Which of 9 crystals that contain copper has an elastic constant C13 of 44 GPa, within 2 GPa? To answer this, candidates are calculated one after another with PET-MAD-S 1.6 in UPET. The formation energy of each candidate is known from earlier calculations and is listed in the table below.

| candidate | structure | formation energy (eV/atom) |
|---|---|---|
| NaCuICl | P4/mmm | -1.0162 |
| TiCuRu2 | P4/mmm | -0.1805 |
| CuGePF | P4/mmm | -0.5758 |
| InCu2Ag | P3m1 | 0.0634 |
| Ga2CuGeN4 | P-6m2 | -0.0249 |
| YVCu2Si4 | P4mm | -0.3213 |
| YCuTe2 | I-42d | -0.8511 |
| YCuS2 | I-42d | -1.4177 |
| InCuAg2 | I-4m2 | 0.0392 |

Earlier results for crystals that contain copper show that those with a higher formation energy mostly have a higher elastic constant C13. This was used to guide the choice of the next candidate.

We start with Ga2CuGeN4, which gives an elastic constant C13 of 95 GPa. The value lies above the target. The next candidate, CuGePF, has a lower formation energy of -0.5758 eV/atom and gives 59 GPa. The last two results give a linear estimate of about -0.8053 eV/atom for the formation energy. Among the candidates left, YCuTe2 is closest with -0.8511 eV/atom, and its result is 44 GPa. This crystal meets the target within the tolerance, which ended the search after three runs.